## Selection from crystals of space group Amm2 by effective electron mass

To identify which of 12 crystals of space group Amm2 has an effective electron mass of 0.47 mₑ, within 0.01 mₑ, candidates are calculated singly with PBEsol in CP2K. Prior to these calculations, the structures were relaxed with r2SCAN. For each candidate, the minimum direct gap from previous calculations is given in the table below.

```
candidate,minimum direct gap (eV)
Hf4ZnCdO10,3.64
Sc5GaN6,1.45
BaSn2PbO6,1.58
TaPb2BiO6,1.86
ZrSiSn2O6,1.89
ZnCdSi4O10,3.31
ZrSiGe2O6,3.00
Hf3SnO8,3.08
BaHf2PbO6,3.88
Al5GaN6,2.84
ZrSiPb2O6,2.12
ZnCdGe4O10,1.77
```

Among crystals of space group Amm2, those with a larger minimum direct gap have mostly had a larger effective electron mass in earlier results, and the search uses this as a guide.

1. The search starts with ZrSiPb2O6, which gives 0.28 mₑ.
2. The result is too low. The next candidate, ZrSiGe2O6, has a larger minimum direct gap (3.00 eV) and gives 0.47 mₑ.

This matches the target within the tolerance, so this crystal is the one sought.